Using UPET with PET-OMat-S, a series of runs is made to locate the biaxial strain in the (0001) plane at which the mean nearest-neighbour distance of CaMg2Sb2 (P-3m1) matches 2.9729 Å to within 0.0020 Å. The available runs are restricted to 0, +1, +2 and +3 %.

The first run, at 0 %, gives 2.9524 Å. It is known that stretching a crystal usually moves its atoms apart. With the present value too low, the search therefore moves to +2 %, which returns 2.9914 Å. A straight line through the last two runs reaches the target at about +1.1 %. The nearest available setting is +1 %, which gives 2.9717 Å. With this the target of 2.9729 Å is met to within tolerance, and no further runs are needed.